# Search over pressure for a target minimum optical phonon frequency of SnP3 (R-3m)

At which pressure does the minimum optical phonon frequency of SnP3 (R-3m) come to 66.03 cm⁻¹? The tolerance is 0.40 cm⁻¹. Runs are done with PBE in the unnamed code. Calculations can be done for 0, 2, 4 and 8 GPa and for no other settings.

Run 1, at 0 GPa: 71.14 cm⁻¹. Run one was at an extreme setting. The value was above the target. Only one direction is left to search. 2 GPa was tried next. Result: 69.15 cm⁻¹. A straight line through the last two runs reaches the target at about 5.1 GPa. The nearest available setting is 4 GPa. It gives 66.03 cm⁻¹. This is within the tolerance. The search ends here.